# Finding the share of In replaced by Ga that gives InP (zinc blende) a set Young's modulus

At which share of In replaced by Ga does InP (zinc blende) reach a Young's modulus of 88.7 GPa, within 2.0 GPa? PET-OMAD-S calculations in UPET answer this. Runs are possible only at 0, 25, 50, 75 and 100 %.

At 100 %: 113.4 GPa. Since the first run, at an end setting, already gave a value that is too high, only one side is left. Next: 50 %, giving 89.1 GPa. This lies within the tolerance. Done after two runs.